The aim is to find the biaxial strain in the (010) plane at which the band gap of ScAlO3 (Pnma) equals 4.433 eV, within a tolerance of 0.020 eV. The calculations use PBEsol in GPAW 26.7.0. The set of settings at which calculations were possible is limited to -1.5, -0.75, 0, +0.75 and +1.5 %.

Calculated at +1.5 %, the value is 4.374 eV. A value that is too low at an extreme setting leaves only one direction open. Accordingly, +0.75 % was examined next, and it gave 4.496 eV. No available setting meets the target. The target of 4.433 eV lies between the results for the neighbouring settings +0.75 % and +1.5 %, yet neither result falls within the tolerance. The closer of the two is +1.5 %, with 4.374 eV. Linear interpolation between them reaches the target at approximately +1.14 %.